Among 13 films that contain germanium, we look for a work function of 5.05 eV, allowing a tolerance of 0.04 eV. The work function is computed with LDA in GPAW 26.7.0, one candidate at a time.

Earlier calculations provide the mean nearest-neighbour distance for every candidate. These values are collected below.

```
candidate        crystal structure                    film  mean nearest-neighbour distance (Å)
PtIrGe2(100)                Pmn2_1                   5.5 Å                                 2.43
SrLaGe4(11-20)              P6/mmm                   8.7 Å                                 2.73
TiTaSi2Ge2(110)               F222                   8.4 Å                                 2.53
TiSiGe(010)                   Fdd2                   8.5 Å                                 2.53
Ti2Si2GeSn(010)                  –  8 Å, Sn at the surface                                 2.54
ZrPt4Si2Ge(100)                  –  7 Å, Zr at the surface                                 2.43
CaZnBeGe2(100)              P4/nmm                   6.1 Å                                 2.49
HfTiSi3Ge(100)                  C2                   6.4 Å                                 2.54
SiGe2C(11-20)                  R3m                   7.1 Å                                 2.05
VW3Si3Ge2(100)                   –  12 Å, V at the surface                                 2.49
Co2NiGe2(11-20)               P3m1                   7.7 Å                                 2.31
Ge3C(11-20)                    R3m                   7.1 Å                                 2.07
CoNiSiGe(110)                 P4mm                   6.6 Å                                 2.30
```

Among films that contain germanium, a larger mean nearest-neighbour distance has mostly gone together with a smaller work function in earlier results, and the choice of candidates is guided by this.

Starting with Ti2Si2GeSn(010), we obtain a work function of 4.70 eV. The result lies below the target. Moving to a smaller mean nearest-neighbour distance, we calculate PtIrGe2(100) (mean nearest-neighbour distance 2.43 Å) and find 5.00 eV. With the result below the target, we continue with Co2NiGe2(11-20), whose mean nearest-neighbour distance is smaller at 2.31 Å. It gives 5.07 eV. With this result, the crystal sought has been found, after three runs in total.